The task is to find, among 10 crystals that contain aluminium, one whose band gap is 1.876 eV, within 0.060 eV. I calculate candidates one by one with rev-vdW-DF2 in VASP.

The table below lists the formation energy of each candidate from earlier calculations.

```json
[
  {"candidate": "AlB4SbN4", "structure": "Cm", "formation energy (eV/atom)": -0.468},
  {"candidate": "Al2SeS", "structure": "Cm", "formation energy (eV/atom)": -0.817},
  {"candidate": "AlInSe2", "structure": "Cm", "formation energy (eV/atom)": -0.628},
  {"candidate": "AlGaB2P4", "structure": "Pmm2", "formation energy (eV/atom)": 0.296},
  {"candidate": "Al2In2SbN3", "structure": "P3m1", "formation energy (eV/atom)": -0.545},
  {"candidate": "AlSiS", "structure": "R-3m", "formation energy (eV/atom)": -0.673},
  {"candidate": "Y2AlAuSe5", "structure": "P3m1", "formation energy (eV/atom)": -1.107},
  {"candidate": "YAlB2N4", "structure": "P3m1", "formation energy (eV/atom)": -0.457},
  {"candidate": "CrAlCl6", "structure": "R3", "formation energy (eV/atom)": -1.498},
  {"candidate": "Al2B2SbN3", "structure": "Pmm2", "formation energy (eV/atom)": -0.017}
]
```

For crystals that contain aluminium, earlier results show the band gap mostly falling as the formation energy rises. I use this to pick the next candidate. For Al2SeS, the first candidate, the band gap comes out at 1.546 eV. Since the result lies below the target, I pick Y2AlAuSe5, whose formation energy is lower at −1.107 eV/atom. It gives 0.000 eV. Y2AlAuSe5 goes the wrong way, contrary to the rule of thumb. The formation energy alone does not decide the result. Since the result lies below the target, I pick CrAlCl6, whose formation energy is lower at −1.498 eV/atom. It gives 1.888 eV. This lies within the tolerance, so the search ends with this crystal after three runs.